The question now is which of 10 films that contain lithium has an ionisation energy of 5.662 eV, to within 0.100 eV. I calculate the ionisation energy with PBEsol in SIESTA, one candidate at a time. The geometries used here come from an earlier relaxation with PBE, which is a different method.

I start from the band gap of the candidates, which is known from earlier calculations:

```
candidate	crystal structure	film	band gap (eV)
KLi2PS4(100)	I-42m	6.5 Å	2.70
LiBC(11-20)	P6_3/mmc	4.1 Å	0.22
LiAgF2(100)	Pmn2_1	4.7 Å	1.72
Li2TaNbO6(11-20)	R-3	7.8 Å	2.59
LiP5(100)	Pna2_1	10.5 Å	0.58
Rb2LiFeF6(11-20)	P-3m1	9.1 Å	0.70
LiTaO3(0001)	R-3	19.3 Å	4.39
Li3AgBrCl3(100)	I4mm	12.9 Å	2.67
Li2ZrO3(010)	C2/c	9.1 Å	2.98
Li2CO3(001)	C2/c	11.5 Å	5.04
```

For films that contain lithium, I know from earlier results that the ionisation energy mostly rises with the band gap. Where I need a higher ionisation energy, I pick a candidate whose band gap is larger.

My first choice is LiAgF2(100), with a result of 5.806 eV.

That is too high, so I turn to a crystal with a smaller band gap: Rb2LiFeF6(11-20), at 0.70 eV. It gives 5.721 eV.

That meets the target 5.662 eV within the tolerance, so the search ends with this crystal.